We look for the biaxial strain in the (0001) plane at which GaAlN2 (P3m1) has an in-plane stress of 3.568 GPa, within 0.700 GPa, and run PBEsol calculations in VASP to find it. The data set contains runs at -1.6, -0.8, +0.8 and +1.6 % only.

The first run, at -0.8 %, gives -3.654 GPa. Because the value is too low and more stretching needs more tensile stress, the search chooses +0.8 % next. That run returns 3.435 GPa. This lies within the tolerance, so the search stops.